The question in this section is which of 14 crystals that contain silicon has a minimum direct gap of 8.95 eV, to within 0.30 eV. The minimum direct gap was calculated one candidate at a time with G0W0@PBEsol in VASP 6.6.1. Before these calculations, the structures were relaxed using a different method, PBEsol.

The following table lists the known mean atomic mass of each candidate.

| candidate | structure | mean atomic mass (u) |
|---|---|---|
| SiGe | Pmma | 50 |
| SiO2 | I-42d | 20 |
| CdSiCS | P3m1 | 46 |
| TiPdSi | half-Heusler | 61 |
| HfSiO4 | Cmmm | 45 |
| MgSiN2 | R3m | 20 |
| TiSiO4 | F-43m | 23 |
| SiO2 | I4_1/amd | 20 |
| Si5Sn3 | P-43m | 62 |
| ZrSiO4 | F-43m | 31 |
| Hf2TiSiO8 | I-4m2 | 47 |
| TiSiC2 | P-4m2 | 25 |
| Ga2Si2O7 | C2/m | 28 |
| SiO2 | fluorite | 20 |

For crystals that contain silicon, earlier results suggest that a higher mean atomic mass usually goes with a smaller minimum direct gap. This trend helped to decide which candidate to try next.

1. The first candidate is HfSiO4, and its minimum direct gap comes out as 3.85 eV.
2. The result falls short of the target, so SiO2 (I-42d) was chosen for its lower mean atomic mass (20 u). It gives 9.00 eV.

This is within the tolerance, so this crystal is the one that was being looked for.